The aim here is to find the biaxial strain in the (001) plane for which SrLi2Nb2O7 (I4/mmm) has a minimum direct gap of 1.91 eV, within 0.01 eV, using PBEsol calculations in VASP 6.6.1. Runs are limited to -1, 0, +1 and +2 %, and no intermediate settings are available.

A first calculation is made at 0 % and gives 1.97 eV.

The value exceeds the target. Since one run alone does not indicate the direction, we try −1 % next and obtain 2.00 eV.

A linear estimate from the last two results places the target near +2.0 %. We therefore run at +2 %, the closest available setting, and obtain 1.89 eV.

A straight line through the last two runs reaches the target at about +1.5 %. The nearest available setting is +1 %, which gives 1.94 eV.

The target of 1.91 eV falls between the results obtained for +1 % and +2 %, two adjacent settings, and both miss it by more than the tolerance. The search therefore ends with +2 % as the closest setting, at 1.89 eV. A straight line through the two results reaches the target near +1.6 %.